Calculations with PBE0@PBE in GPAW were used to find the biaxial strain in the (0001) plane at which Ga2In2TeSe3 (P3m1) has a minimum direct gap of 2.09 eV, within 0.03 eV. The crystal structures had been relaxed beforehand with a different method, r2SCAN+D3(BJ). The calculations are limited to -2.4, -1.6, -0.8 and 0 %.

A first calculation at 0 % yielded 1.53 eV.
At the end of the range, the first run fell short of the target. This leaves only settings on one side as candidates. We therefore turn to -0.8 %. It gives 1.72 eV.
A straight line through the last two runs reaches the target at about -2.36 %. The nearest available setting is -2.4 %, which gave 2.11 eV.
This lies within the tolerance of the target value. No further runs are needed.

A complete record of the runs, in the order in which they were made, is given in the table below.

| strain (%) | minimum direct gap (eV) |
|---|---|
| 0 | 1.53 |
| -0.8 | 1.72 |
| -2.4 | 2.11 |